**Target maximum zone-centre phonon frequency without LO shift for ZnS (P6_3mc): search over biaxial strain in the (0001) plane**

This search targets a maximum zone-centre phonon frequency without LO shift of 469.2 cm⁻¹, within 0.6 cm⁻¹, for ZnS (P6_3mc), varying the biaxial strain in the (0001) plane. All runs use Stillinger-Weber in LAMMPS 22 Jul 2025. Runs can be performed at -1.6, -0.8, 0, +0.8 and +1.6 %, and at no other setting.

Starting at -0.8 %, the calculation returns 477.8 cm⁻¹. The value is too high. One run does not indicate the direction, so a second run follows at -1.6 %, giving 481.4 cm⁻¹. A straight line through the last two runs reaches the target at about +1.11 %. The nearest available setting is +0.8 %, which gives 470.9 cm⁻¹. The last step went in the right direction but not far enough. The next run, further on at +1.6 %, gives 467.7 cm⁻¹. The target of 469.2 cm⁻¹ falls between the results for +0.8 % and +1.6 %, which are neighbouring settings. Both results miss it by more than the tolerance. The nearest is +1.6 %, which gives 467.7 cm⁻¹. On a straight line between the two, the target corresponds to roughly +1.22 %.